## Which of the crystals that contain lead has the Fermi velocity we want

Goal: find, among 12 crystals that contain lead, a crystal with a Fermi velocity of 7.9 ×10⁵ m/s, within 0.3 ×10⁵ m/s. We run PBE+D3(BJ) in VASP 6.6.1 on one candidate at a time.

Here's the mean atomic mass of each candidate, which we already know:

| candidate | structure | mean atomic mass (u) |
|---|---|---|
| PdPb2 | I4/mmm | 173.61 |
| GePbAs2 | P3m1 | 107.42 |
| PtPb2 | I4/mmm | 203.16 |
| HfSnPbC | Pmm2 | 129.10 |
| HfPbPN | R3m | 107.67 |
| Zn2CdPb | F-43m | 112.59 |
| GePb2C | P3m1 | 124.76 |
| PdPbBi | I4mm | 174.20 |
| SiPbSb2 | R3m | 119.70 |
| BePbN2 | P-6m2 | 61.06 |
| CdAg2Pb | F-43m | 133.84 |
| LiAlAuPb | F-43m | 109.52 |

Earlier results for crystals that contain lead show that those with a higher mean atomic mass mostly have a higher Fermi velocity. We can use that to guide the choice.

First up is GePbAs2: 3.7 ×10⁵ m/s.

Since the result is below the target, we pick PdPb2 with its higher mean atomic mass of 173.61 u. That gives 7.9 ×10⁵ m/s.

This one meets the target of 7.9 ×10⁵ m/s within the tolerance, which makes it the crystal we were after.